## Search for a target band gap among crystals of space group Cm

The aim is to identify, among 11 crystals of space group Cm, a crystal whose band gap is 5.50 eV to within 0.20 eV. Candidates are calculated one after another with HSEsol using VASP 6.6.1. Before the present calculations, each structure was relaxed with r2SCAN. The mean atomic mass, known for all candidates, is given in the table below.

| candidate | mean atomic mass (u) |
|---|---|
| AlGa2In3P6 | 58.1 |
| Ge2Bi2Te4Se | 128.1 |
| Sc2AlGaSe6 | 66.0 |
| Sc3AlInN5 | 34.7 |
| Zn2CdHg3Te6 | 134.2 |
| Al2SiGeO7 | 24.2 |
| Ga3In4Sb4As3 | 98.6 |
| In3SbAs2 | 102.7 |
| MgZnCdO3 | 41.7 |
| Hf2TiGeO8 | 50.5 |
| Lu2NbAlO7 | 52.9 |

Among crystals of space group Cm, a higher mean atomic mass has mostly gone with a smaller band gap in earlier results, and the search uses this as a guide.

Zn2CdHg3Te6 is taken first. Its band gap comes out as 0.67 eV. Too low, so the search moves to a lower mean atomic mass. Hf2TiGeO8, with 50.5 u, gives 4.67 eV. A linear estimate from the last two results places the target near a mean atomic mass of 33.1 u. The closest remaining candidate is Sc3AlInN5, at 34.7 u, which yields 2.21 eV. The result for Sc3AlInN5 moved away from the target, contrary to the rule of thumb. The mean atomic mass therefore does not determine the outcome alone. Since the result is below target, Al2SiGeO7 is chosen for its lower mean atomic mass of 24.2 u. It gives 5.58 eV. This crystal is the one that was sought, and the search ends here.